Finding the share of Nb replaced by V that gives NbB2 (P6/mmm) a target maximum zone-centre vibration frequency

Runs with PBEsol in VASP are used to find the share of Nb replaced by V at which the maximum zone-centre vibration frequency of NbB2 (P6/mmm) equals 943.0 cm⁻¹ within 6.0 cm⁻¹. Calculations are available only at the following settings: 0, 33.3, 66.7 and 100 %.

The first run, at 33.3 %, gives 870.1 cm⁻¹. This is too low, and one run does not show which way to go. A second run at 0 % gives 815.3 cm⁻¹. The linear estimate from the last two runs is about 78 %. We take 66.7 %, the nearest setting available, and obtain 927.0 cm⁻¹. Continuing in the same direction, the run at 100 % yields 941.3 cm⁻¹. With this value inside the tolerance, no further runs are needed.